Calculations with PBEsol in Quantum ESPRESSO are used to determine the pressure at which ZrGeO4 (Cmmm) reaches a minimum direct gap of 1.42 eV, allowing a deviation of 0.01 eV. Calculations are available only at 0, 1.5, 3, 4.5 and 6 GPa, so the answer can be given only in terms of these settings.

The first run, at 0 GPa, gives 1.37 eV.

The opening run used a setting at the limit of the range, and its value turned out to be too low. This left only one side of the range open, so the search moved on to 3 GPa, where the value was 1.42 eV. This lies within the tolerance of the target, and the search therefore ends here.